Calculations with r2SCAN+rVV10 in the unnamed plane-wave code are used to find the share of Se replaced by S at which the mean nearest-neighbour distance of GeSe (Pnma) equals 2.44 Å to within 0.01 Å. Only the settings 0, 25, 50, 75 and 100 % were available for the runs.

Starting at 0 %, the calculation gives 2.56 Å. A value that is too high at an end of the range leaves just one direction to go. So the search moves to 25 %. This run gives 2.50 Å. Linear estimation from the last two runs gives about 50 %. Of the available settings, 50 % lies nearest, and it yields 2.46 Å. Although the last step moved toward the target, it fell short, and 75 % is tried next, giving 2.44 Å. The run at 75 %, with 2.44 Å, meets the target of 2.44 Å. In all, four runs were needed.